How to search crystals of space group P6_3mc that contain sulfur for a target density

We have 9 crystals of space group P6_3mc that contain sulfur, and we want to find one with a density of 5.11 g/cm³, within 0.06 g/cm³. The density is calculated with PBE in the unnamed plane-wave code, one candidate at a time. The table below lists the mean atomic mass of each candidate, which is already known:

```
candidate  mean atomic mass (u)
Zn3Se2S                      64
MgS                          28
ZnCd2S3                      64
Be3Se2S                      36
ZnS                          49
Zn3SeS2                      57
CdHg2S3                     102
Cd4SeS3                      78
Cd3SeS2                      80
```

Among crystals of space group P6_3mc that contain sulfur, a higher mean atomic mass mostly goes together with a higher density, as earlier results show. This gives us a useful hint for choosing the next candidate.

1. To begin, we calculate ZnS and obtain a density of 4.01 g/cm³.
2. Too low, so next comes Cd4SeS3 with a higher mean atomic mass of 78 u, giving 4.82 g/cm³.
3. The last two results define a straight line, and that line meets the target at a mean atomic mass of about 88 u. Of the remaining candidates, Cd3SeS2, with 80 u, is the best match. It gives 4.88 g/cm³.
4. Too low. So the next pick has a higher mean atomic mass. CdHg2S3, with 102 u, gives 6.33 g/cm³.

Here the search stops without a result. If we follow the rule that guided it and look at the values gathered so far, the mean atomic mass we are after should be between 80 u and 102 u. No untried candidate sits inside those bounds. Of all the crystals we computed in four runs, Cd3SeS2 came closest, with a value of 4.88 g/cm³.